Finding a crystal with a given Debye temperature among crystals that contain vanadium

The aim is to find a crystal among 10 crystals that contain vanadium whose Debye temperature is 453 K, accurate to 10 K. Candidates are run one at a time with PET-OMat-S in UPET. The mean nearest-neighbour distance of each candidate is already known from earlier calculations and is listed below.

```
candidate	mean nearest-neighbour distance (Å)
NbVC2 (Fd-3m)	2.15
V2SiN (P4/mmm)	2.27
Zr2VN3 (P-3m1)	2.21
Li3VO4 (I-42m)	1.84
VIrSi (half-Heusler)	2.49
NbVC2 (P-6)	2.06
Mg2VAlO6 (Cc)	1.81
V2Co3Cu3 (C2/m)	2.44
V3Ir4W (Imm2)	2.53
TaVMoO8 (P1)	1.79
```

The choice is guided by earlier results for crystals that contain vanadium, in which candidates with a larger mean nearest-neighbour distance mostly have a lower Debye temperature.

We start with NbVC2 (P-6), which gives 581 K. Since the value is too high, a crystal with a larger mean nearest-neighbour distance comes next. That is V2SiN, at 2.27 Å, and it yields 537 K. Too high, then, so we look for a larger mean nearest-neighbour distance and pick VIrSi (2.49 Å). The result is 368 K. From a straight line through the last two results, the mean nearest-neighbour distance we want is about 2.38 Å. The nearest remaining candidate is V2Co3Cu3 (2.44 Å), giving 448 K. This crystal is the one sought, which ends the search after four runs.